For 15 crystals of space group Pmn2_1, the aim was to find one with a maximum zone-centre phonon frequency without LO shift of 544 cm⁻¹, within 10 cm⁻¹. The maximum zone-centre phonon frequency without LO shift was obtained one candidate at a time, with PET-OMat-S in UPET 0.3.1. Known values of the mean atomic mass for all candidates are listed below.

| candidate | mean atomic mass (u) |
|---|---|
| HfNiSi2 | 73.34 |
| Fe3NiP2 | 48.03 |
| VCo2MoSi2 | 53.49 |
| CuAgAs2S2 | 64.23 |
| AlNi2As | 54.82 |
| NiCuSi2 | 44.60 |
| ZrNiSiGe | 62.66 |
| TiWN | 81.90 |
| MgNi2AgGe2 | 65.80 |
| In2SbAs | 106.58 |
| TiSiN | 29.99 |
| Ga2SbAs | 84.03 |
| Al2SbAs | 62.66 |
| GaNi2As | 65.51 |
| CuAgAs2Te2 | 96.08 |

The candidates were chosen with the help of earlier results for crystals of space group Pmn2_1, in which a higher mean atomic mass mostly goes together with a lower maximum zone-centre phonon frequency without LO shift.

1. The search was started with MgNi2AgGe2, which gave 259 cm⁻¹.
2. Too low, so the search moved to a lower mean atomic mass, choosing TiSiN at 29.99 u. It gave 551 cm⁻¹.

This crystal is therefore the one that was looked for, and the search was ended there.